We seek the pressure for which the calculated volume per atom of Sr2ZrTiO6 (P4/mmm) equals 12.6 Å³ within 0.1 Å³. All runs use PBEsol in Quantum ESPRESSO. The setting can take only the values 0, 1.5, 3 and 6 GPa, and each run uses one of these.

Starting at 0 GPa, the calculation gives 13.0 Å³. So far the value is too high. It is known that pressure lowers the volume per atom. The search therefore moves to 3 GPa, with the result 12.8 Å³. A linear estimate gives about 6.0 GPa. The next run uses the nearest available setting, 6 GPa, and yields 12.6 Å³. This is within the tolerance, so the search ends.

The following table gives the runs in the sequence in which they were carried out.

| pressure (GPa) | volume per atom (Å³) |
|---|---|
| 0 | 13.0 |
| 3 | 12.8 |
| 6 | 12.6 |